For SnS2 (CdI2 type), we look for the pressure at which the mean nearest-neighbour distance comes to 2.572 Å within 0.002 Å. All runs use PBE+D3(BJ) and are done in VASP. Runs can be done at 0, 1.5, 3, 4.5 and 6 GPa, but not at any setting in between or beyond.

Our starting point is 0 GPa, which gives 2.582 Å. The current result is too high. Given that pressure usually brings the atoms closer together, the setting 3 GPa is the sensible next step, and it yields 2.564 Å.

Drawing a straight line through the last two points puts the target near 1.7 GPa, so we run at 1.5 GPa, the closest setting available, and get 2.572 Å. This result is close enough, so no further runs are needed.